The goal is a band gap of 1.488 eV, within 0.200 eV, among 8 crystals of space group C222_1. The candidates are calculated one by one with r2SCAN in VASP.

The table below collects the mean nearest-neighbour distance for every candidate, taken from earlier calculations.

```
candidate    mean nearest-neighbour distance (Å)
AlIn2B2Sb5                                2.4752
Al3SbAsP                                  2.4532
SiGeO4                                    1.6414
SiO2                                      1.6074
AlGa2In2Sb5                               2.7069
CsCuBr3                                   2.6679
In3As2P                                   2.5913
Si3GeSnC5                                 1.9298
```

Among crystals of space group C222_1, a larger mean nearest-neighbour distance has mostly gone together with a smaller band gap in earlier results. We use this to choose the next candidate. The first candidate is AlGa2In2Sb5, and its band gap comes out as 0.382 eV. Below target. A candidate with a smaller mean nearest-neighbour distance is taken: AlIn2B2Sb5, mean nearest-neighbour distance = 2.4752 Å, giving 0.000 eV. Contrary to the rule of thumb, AlIn2B2Sb5 takes us further from the target, which shows that the mean nearest-neighbour distance alone does not decide the outcome. We carry on from here. Because the result is too low, we choose Al3SbAsP next, whose mean nearest-neighbour distance of 2.4532 Å is smaller. Its value is 1.374 eV. That matches the target of 1.488 eV closely enough, and this crystal is the one the search was after.